Which biaxial strain in the (0001) plane brings the mean nearest-neighbour distance of WMoSe4 (P-6m2) to a set value

The question is which biaxial strain in the (0001) plane gives WMoSe4 (P-6m2) a mean nearest-neighbour distance of 2.5317 Å, to within 0.0009 Å, and it is answered by PBE+D3(BJ) calculations in GPAW. Calculations are available only at 0, +0.75, +1.5 and +2.25 %, so the answer has to be chosen from among these settings.

The search opens with a run at 0 %, which gives 2.5297 Å.

As the value we have is too low, we use the fact that stretching a crystal usually moves its atoms apart to decide where to go next. This points to +1.5 %, for which the calculation gives 2.5394 Å.

Because the target is enclosed by the runs at 0 % and +1.5 %, we try +0.75 % between them and find 2.5344 Å.

The target of 2.5317 Å lies between the results for 0 % and +0.75 %, which are neighbouring settings, yet neither result is within the tolerance. The closer of the two is 0 %, with 2.5297 Å, and a straight line between the two results reaches the target at about +0.32 %.

In order of execution, the runs just described are summarised below.

| strain (%) | mean nearest-neighbour distance (Å) |
|---|---|
| 0 | 2.5297 |
| 1.5 | 2.5394 |
| 0.75 | 2.5344 |